A target substitution energy among point defects in crystals that contain germanium

This search looks for a substitution energy of 1.9 eV, within 0.1 eV, among 12 point defects in crystals that contain germanium. Each candidate is calculated in turn with r2SCAN in VASP. Known values of the change in volume per atom, from earlier calculations, are listed for each candidate in the table.

| candidate | crystal structure | defect | change in volume (%) |
|---|---|---|---|
| SiGe7 | Amm2 | Al-doped, cell of 32 atoms | 0.148 |
| Si3Ge5 | Pmm2 | Ga-doped, cell of 32 atoms | -0.022 |
| Si3Ge2 | R-3m | Sb-doped, cell of 30 atoms | 1.466 |
| SiGeSn2 | R3m | Sb-doped, cell of 28 atoms | 0.231 |
| Si2GeC | P3m1 | Sb-doped, cell of 36 atoms | 1.920 |
| TaGe2B | P3m1 | P-doped, cell of 36 atoms | -0.500 |
| SrPd2Ge2 | I4/mmm | Pt-doped, cell of 25 atoms | 0.104 |
| CuAgHgGeTe4 | I-4 | Sb-doped, cell of 32 atoms | 1.917 |
| ZrGe3O8 | Immm | Bi-doped, cell of 24 atoms | 6.728 |
| SiGe2Sn3N8 | Imm2 | Al-doped, cell of 28 atoms | -0.372 |
| Zr3Ge3N8 | C2 | Ga-doped, cell of 28 atoms | 0.802 |
| Si3Ge3N8 | Imm2 | O-doped, cell of 28 atoms | 1.181 |

In earlier results for point defects in crystals that contain germanium, a larger change in volume per atom usually accompanies a higher substitution energy. Candidates are chosen with this in mind.

Ga-doped Si3Ge5 is calculated first. The result is 0.1 eV. This falls short of the target. The next candidate has a larger change in volume per atom. We choose Sb-doped Si2GeC, with 1.920 %, which yields 1.9 eV. It matches 1.9 eV within the tolerance. The search ends after two runs.